This section searches 11 crystals that contain calcium for one with a shear modulus of 86.35 GPa within 3.00 GPa. Each candidate's shear modulus is calculated in turn with r2SCAN, using the unnamed code. The candidates and their formation energy, as obtained in earlier calculations, are tabulated below.

```
candidate	structure	formation energy (eV/atom)
Ca2Mg4TeS5	C2/m	-1.7831
Ca3GeN	Pm-3m	-0.8636
Ca2SiGeO6	Fm-3m	-2.7513
Ca2MgTeO6	Fm-3m	-2.4571
Ca3VO4	Pm-3m	-2.9015
Ba3CaTi4O12	Im-3m	-3.3898
Ca2CrWO8	I-4m2	-2.6754
CaCoNiSn2	I-4m2	-0.2585
Sr2Ca2Bi2O	Imm2	-1.7056
BaCaTiRuO6	Pmmm	-2.6777
CaPd	CsCl type	-0.6602
```

Among crystals that contain calcium, a higher formation energy has mostly gone with a lower shear modulus in earlier results. This trend is used to choose which candidate to try. The first candidate is Sr2Ca2Bi2O, whose shear modulus comes out at 26.96 GPa. The value falls short of the target, so the next candidate should have a lower formation energy. Ba3CaTi4O12, at −3.3898 eV/atom, gives 111.70 GPa. Drawing a straight line through the two latest results gives a formation energy of about −2.8860 eV/atom. Ca3VO4, with −2.9015 eV/atom, is the nearest of those remaining and gives 89.26 GPa. This crystal is therefore the one being looked for.